# Screening crystals of two elements for a target density of states near the Fermi level

Which of these 16 crystals of two elements has a density of states near the Fermi level of 0.442 states/eV per atom, within 0.020 states/eV per atom? The density of states near the Fermi level is calculated with PBE+D3 in Quantum ESPRESSO, one candidate at a time. The table below lists the mean nearest-neighbour distance of each candidate, as found in earlier calculations.

| candidate | mean nearest-neighbour distance (Å) |
|---|---|
| LiAl (WC type) | 2.784 |
| Mg2Sn (antifluorite) | 2.920 |
| AlCu (P4/mmm) | 2.577 |
| Cu3Au (Cu3Au type) | 2.626 |
| HgTe (NiAs type) | 3.056 |
| LuSi2 (P6/mmm) | 2.559 |
| Cu3As (Cu3Au type) | 2.606 |
| BiI2 (I4/mmm) | 3.387 |
| Sn5C3 (P-43m) | 2.346 |
| ZnAl (WC type) | 2.779 |
| InBi (rock salt) | 3.137 |
| AlIn (WC type) | 3.125 |
| LiAl3 (Cu3Au type) | 2.816 |
| Au3As (Cu3Au type) | 2.921 |
| CdO (rock salt) | 2.371 |
| HgTe (rock salt) | 3.030 |

For crystals of two elements, earlier results point to a rule: a larger mean nearest-neighbour distance usually means a higher density of states near the Fermi level. That guides the choice of candidates. First up is InBi. Its density of states near the Fermi level comes out at 0.665 states/eV per atom. That is too high, so next comes a crystal with a smaller mean nearest-neighbour distance: ZnAl, at 2.779 Å. It gives 0.349 states/eV per atom. A linear estimate from the last two results points to a mean nearest-neighbour distance of about 2.884 Å. The closest remaining candidate is Mg2Sn, at 2.920 Å, and it gives 0.081 states/eV per atom. The rule of thumb fails for Mg2Sn, whose result is further from the target. So the mean nearest-neighbour distance alone isn't enough, and the search continues. Since that is too low, we pick AlIn, whose mean nearest-neighbour distance is larger at 3.125 Å. Its result is 0.454 states/eV per atom. So this is the crystal we were looking for.